## Selecting a crystal with a target change in volume per atom from platinum-doped crystals

Among 12 platinum-doped crystals, the aim was to find one with a change in volume per atom of 1.6 % within 0.1 %. The change in volume per atom was calculated for one candidate at a time with PBEsol in VASP.

The table below gives the distance to the site's neighbours for each candidate, as obtained in previous calculations.

| candidate | crystal structure | defect | mean distance to neighbours (Å) |
|---|---|---|---|
| Rb3Au3Sb2 | R-3m | Pt-doped, cell of 32 atoms | 2.6102 |
| InCuTeS | R3m | Pt-doped, cell of 28 atoms | 2.5058 |
| Li3MnO2F2 | Cmmm | Pt-doped, cell of 32 atoms | 1.9976 |
| Cs2PdI6 | Fm-3m | Pt-doped, cell of 36 atoms | 2.6763 |
| Al6CoCu2Ag | P3m1 | Pt-doped, cell of 30 atoms | 2.6689 |
| AuPd | R-3m | Pt-doped, −0.5% biaxial strain in the (0001) plane, cell of 32 atoms | 2.7950 |
| NbCu2 | cubic Laves | Pt-doped, cell of 24 atoms | 2.5046 |
| Ni3Cu3Sn2 | Pmm2 | Pt-doped, cell of 32 atoms | 2.6963 |
| InAuTe2 | R3m | Pt-doped, cell of 28 atoms | 2.5831 |
| CoSi2 | fluorite | Pt-doped, cell of 24 atoms | 2.4507 |
| InPd5As | P4/mmm | Pt-doped, cell of 28 atoms | 2.8283 |
| TiFe | CsCl type | Pt-doped, cell of 32 atoms | 2.6113 |

For platinum-doped crystals, previous results indicated that a larger distance to the site's neighbours was mostly accompanied by a smaller change in volume per atom. This trend was used to choose the next candidate.

The initial candidate, Pt-doped Cs2PdI6, gave a change in volume per atom of 1.3 %. The result was too low, so a crystal with a smaller distance to the site's neighbours was chosen next: Pt-doped TiFe, with a distance to the site's neighbours of 2.6113 Å. It gave 1.6 %. This value agreed with the target of 1.6 % within the tolerance, and the crystal was taken as the one sought.